**Search over biaxial strain in the (010) plane for a set density of TiSiO4 (Cmmm)**

At what biaxial strain in the (010) plane does the density of TiSiO4 (Cmmm) reach 4.189 g/cm³, within 0.009 g/cm³? To be settled by PET-OMat-S calculations in UPET. Only -2.25, -1.5, -0.75 and 0 % can be run, and nothing else is available.

At 0 % the result is 4.137 g/cm³. As the value is too low and stretching a crystal usually lowers its density, the search moves to -1.5 %. This gives 4.254 g/cm³. Drawing a straight line through the last two points puts the target near -0.67 %. The closest setting on offer is -0.75 %. Result: 4.195 g/cm³. This is close enough to 4.189 g/cm³, so the search ends here, after three runs.